**Search over pressure for a specified lattice parameter b of Al7As2P3N2 (Cm)**

This memo sets out a search for the pressure giving Al7As2P3N2 (Cm) a lattice parameter b of 3.78 Å within 0.01 Å, using GFN1-xTB calculations in tblite. Runs are limited to 0, 1.5, 3 and 6 GPa, and no intermediate settings are available.

At 3 GPa the result is 3.76 Å.

Because pressure usually shortens the lattice parameters, a value that is too low points towards 1.5 GPa. That setting is run next and yields 3.78 Å.

This meets the target of 3.78 Å within tolerance. The search is complete after two runs.